Adjusting share of Ga replaced by In to reach a set band gap for AlGa3O6 (Cm)

For AlGa3O6 (Cm), the share of Ga replaced by In that gives a band gap of 3.5 eV, within 0.1 eV, is sought here with r2SCAN in the unnamed plane-wave code. Calculations can be carried out only at the following settings: 0, 33.3, 66.7 and 100 %.

The search starts at 66.7 %, which gives 2.5 eV.

A second run at 0 % is needed, as the value is too low and one point does not show the direction. It gives 3.5 eV. That result lies within the tolerance, so the search stops here after two runs.